**Reaching a chosen net spin moment per atom in FeGe (P6/mmm) by adjusting the biaxial strain in the (0001) plane**

For FeGe (P6/mmm), the biaxial strain in the (0001) plane giving a net spin moment per atom of 0.72 μB within 0.01 μB is sought through RPBE calculations in SIESTA 5.4.2. Before the present calculations, each structure was relaxed with PBE. Within this study, simulations are restricted to 0, +1, +2 and +3 %.

At 0 %, the initial calculation yields 0.70 μB. An initial calculation at the limit of the range gave a value below the target. Only settings in one direction are therefore left, and +2 % follows with 0.80 μB. The target lies between the results at 0 % and +2 %, so +1 % is next. It gives 0.72 μB. Since this matches the target of 0.72 μB within the tolerance, no further runs are needed.